### Searching over the pressure to reach a target minimum direct gap for La2SO2 (P-3m1)

In this example we wanted to know at which pressure the minimum direct gap of La2SO2 (P-3m1) reached 3.213 eV, within 0.009 eV. We answered this with PBEsol+D3 calculations in GPAW. All structures had been relaxed with PBEsol before we ran the calculations described here. We restricted ourselves to 0, 2, 4, 6 and 8 GPa, because no calculations could be carried out at any other setting.

We started at 4 GPa and got 3.266 eV. The value was above the target, but a single run did not show the direction to move in. We tried 2 GPa next and got 3.218 eV. That was close enough, and the search ended here.